Runs with SevenNet-l3i5 in SevenNet determine at which pressure the lattice parameter c of Sc2AlGaO6 (R3) equals 13.3881 Å, within 0.0200 Å. Our setup supports runs at 0, 2.5, 5, 7.5 and 10 GPa only.

Starting at 2.5 GPa, the calculation gives 13.5608 Å. The current result is too high, and pressure usually shortens the lattice parameters. The next run therefore uses 5 GPa and yields 13.4683 Å. A linear estimate from the last two runs puts the target near 7.2 GPa. We run at 7.5 GPa, the closest available setting, and obtain 13.3790 Å. With the result inside the tolerance around the target of 13.3881 Å, the search finishes after three runs.